### Finding the biaxial strain in the (001) plane that gives Fe (bcc) a target in-plane stress

To find the biaxial strain in the (001) plane that brings the in-plane stress of Fe (bcc) to 3.724 GPa (within 0.800 GPa), I ran a series of PBE calculations in GPAW. My runs are limited to -3, -1.5, +1.5 and +3 %, with nothing in between.

I started at +3 % and got 7.477 GPa.

The result so far is too high, and more stretching needs more tensile stress. That points to +1.5 %, and the run there gave 4.268 GPa. Since this is within the tolerance, I ended the search here.